Finding the pressure that brings CsPbBr2Cl (P4/mmm) to a chosen band gap

This search asks which pressure gives CsPbBr2Cl (P4/mmm) a band gap of 1.579 eV, to within 0.020 eV. Each step is a PBE calculation in Quantum ESPRESSO. We can compute the crystal only at 0, 0.5, 1, 1.5 and 2 GPa.

A first calculation at 0 GPa yields 1.829 eV. No setting lies past the first one, and that first run gives a value that is too high. The search therefore turns to the remaining side and tries 1 GPa, which produces 1.661 eV. Fitting a straight line to the last two runs, we expect the target at about 1.49 GPa. The run at 1.5 GPa, the nearest setting, returns 1.581 eV. This result lies close enough to the target of 1.579 eV, and the search ends after three runs.